Candidates are drawn from 8 crystals of space group I4/mmm that contain nitrogen, and for each in turn the density of states near the Fermi level is calculated with PBEsol in Quantum ESPRESSO 7.5. The aim is a value of 0.40 states/eV per atom, within 0.01 states/eV per atom. The table below lists the mean nearest-neighbour distance for each candidate, taken from earlier calculations.

```
candidate  mean nearest-neighbour distance (Å)
MgN2                                     1.550
TiNb2N3                                  2.130
Hf2Mo3N5                                 2.131
Hf3CN2                                   2.254
CaN2                                     1.610
Hf2Nb2VN5                                2.117
Ti3CN2                                   2.106
Zr3CN2                                   2.283
```

The choice is guided by earlier results for crystals of space group I4/mmm that contain nitrogen, in which a larger mean nearest-neighbour distance is mostly accompanied by a lower density of states near the Fermi level. The first calculation, for Zr3CN2, yields 0.26 states/eV per atom. With the result below the target, Ti3CN2 follows, having a mean nearest-neighbour distance of 2.106 Å, which is smaller. Its result is 0.34 states/eV per atom. The result falls short of the target. The next candidate is therefore CaN2, whose mean nearest-neighbour distance is smaller at 1.610 Å, and it yields 0.43 states/eV per atom. The search ended without a match. On the results so far and the rule that guided the search, the wanted crystal should have a mean nearest-neighbour distance between 1.610 Å and 2.106 Å, but none of the untried candidates falls within that range. The closest result was that of CaN2, at 0.43 states/eV per atom.